This search covers 12 crystals that contain oxygen. The target is a mean nearest-neighbour distance of 2.138 Å, within 0.010 Å. vdW-DF3-opt2 calculations in Quantum ESPRESSO 7.5 are run for one candidate at a time. The following table gives the mean atomic mass of all candidates. These values were available before the search.

```
candidate,structure,mean atomic mass (u)
Sc3InO,Pm-3m,53.14
H4CN2O,P2_12_12,7.51
Cu2O,Cmcm,47.70
In2O3,R-3c,55.53
CoCuO2,R-3m,38.62
NbO2,fluorite,41.63
IrO2,rutile,74.74
ScAlO3,R3c,23.99
CuO,rock salt,39.77
ScAgO2,P6_3/mmc,46.21
ZnSn3O4,Amm2,60.69
BiO2,C2/c,80.33
```

The choice of candidates follows a trend seen in earlier results for crystals that contain oxygen. In these, a higher mean atomic mass usually comes with a larger mean nearest-neighbour distance.

We start with Cu2O. The calculation gives 1.867 Å. The result falls short of the target. So we choose ZnSn3O4, whose mean atomic mass is higher at 60.69 u. Its result is 2.108 Å. This is too low. A crystal with a higher mean atomic mass is next: IrO2, with 74.74 u. It gives 1.966 Å. Against the trend, IrO2 gives a result further from the target. The search goes on, with mean atomic mass as a guide but not a rule. A higher mean atomic mass is sought in the next candidate because the last result lies below the target. This leads to BiO2, with 80.33 u, which gives 2.132 Å. This crystal fulfils the target of 2.138 Å. The search is complete.